**Finding the strain along [0001] under uniaxial stress that gives ZrSiC2 (P6_3mc) a chosen mean nearest-neighbour distance**

We want the strain along [0001] under uniaxial stress at which ZrSiC2 (P6_3mc) has a mean nearest-neighbour distance of 1.9663 Å. A deviation of up to 0.0007 Å is acceptable. The calculations use r2SCAN in GPAW. Runs are available only at -2.25, -1.5, -0.75 and 0 %.

At 0 %, the first run yields 1.9754 Å.

So far the value is too high. We know that stretching a crystal usually moves its atoms apart. The search therefore moves to -1.5 %. The result is 1.9663 Å.

At -1.5 % the result is 1.9663 Å, close enough to 1.9663 Å. We stop here, after two runs.